**Crystals with the rutile structure: identification of a crystal with a specified minimum direct gap**

Which of 10 crystals with the rutile structure has a minimum direct gap of 6.08 eV within 0.20 eV? To answer this, the minimum direct gap was calculated candidate by candidate using HSE06@PBE in GPAW. The calculations used crystal structures that had been relaxed with PBEsol.

For all candidates, the mean atomic mass is already known and is given in the following table.

```
candidate	mean atomic mass (u)
ZnF2	34.5
MgCl2	31.7
MgH2	8.8
PbI2	153.7
HfO2	70.2
HgF2	79.5
BeF2	15.7
MgF2	20.8
CaF2	26.0
PbBr2	122.3
```

The choice of candidates relied on earlier results for crystals with the rutile structure, in which the minimum direct gap is mostly smaller where the mean atomic mass is higher.

First, BeF2 was calculated. The result is 11.53 eV.

The result is too high. The next candidate, PbBr2, has a higher mean atomic mass (122.3 u) and gives 3.31 eV.

From a straight line through the previous two results, the target corresponds to a mean atomic mass of about 86.4 u. HgF2, at 79.5 u, is nearest among those left. Its result is 3.22 eV.

HgF2 moved the result away from the target. The mean atomic mass thus does not fully govern the outcome, and the search was continued. Since the value falls short of the target, ZnF2 was taken next because of its lower mean atomic mass of 34.5 u. The result is 6.12 eV.

The result matches the target of 6.08 eV within the tolerance, so this is the crystal sought.